For Ti4CrN5 (R-3m), the pressure is adjusted until the lattice parameter c comes to 36.10 Å, within 0.03 Å. The lattice parameter c is calculated with MACE-MPA-0 in MACE 0.3.16. Runs are available only at 0, 3, 6 and 12 GPa.

The first setting is 12 GPa. It gives 35.47 Å. So far the result is too low. Because pressure usually shortens the lattice parameters, the search moved to 3 GPa. That run gave 35.91 Å. From a straight line through the last two runs, the target lies at about −0.9 GPa. At 0 GPa, the nearest setting, the result is 36.08 Å. The target of 36.10 Å is reached within the tolerance. The search ends here after three runs.